## Search among crystals of four elements for a target minimum direct gap

Among 15 crystals of four elements, one with a minimum direct gap of 0.374 eV (tolerance 0.030 eV) is sought. Candidates are calculated one by one using rSCAN in GPAW. Prior to these calculations, all structures had been relaxed with rev-vdW-DF2.

Candidates and their known mean atomic masses:

```
candidate    structure  mean atomic mass (u)
CdGeSn2O4           Cm                    61
Mn2P2Se3S3          Cm                    50
ZrHfSnSe6         P3m1                    96
Ge4TeSeS2           Pm                    70
ZrPbCO            P3m1                    82
Ga4TeSe2S           Cm                    75
AlB3PN3          P-6m2                    17
Ge4Te2SeS           Pm                    82
Al2TlPC           P4mm                    60
Pb4Te2SeS           Pm                   149
GaB3As2N2         Pmm2                    35
BiSbTe2Se          R3m                   133
Ge6Sn2Se5S3         Pm                    73
W3MoTe4Se4        P3m1                   123
GaInBN3           Cmcm                    40
```

Among crystals of four elements, a higher mean atomic mass has mostly gone with a smaller minimum direct gap in earlier results, and the search uses this to choose the next candidate.

Starting with BiSbTe2Se, the calculated minimum direct gap is 0.219 eV. The result is too low. ZrHfSnSe6, with a lower mean atomic mass (96 u), follows and gives 1.217 eV. Linear estimate from the last two points: mean atomic mass about 127 u. The closest remaining candidate is W3MoTe4Se4, at 123 u, which yields 0.634 eV. Result of three runs: the target of 0.374 eV was not reached. According to the data collected and the rule used to choose candidates, the wanted crystal should have its mean atomic mass between 123 u and 133 u. No untried candidate lies in that interval. The nearest value was 0.219 eV, for BiSbTe2Se.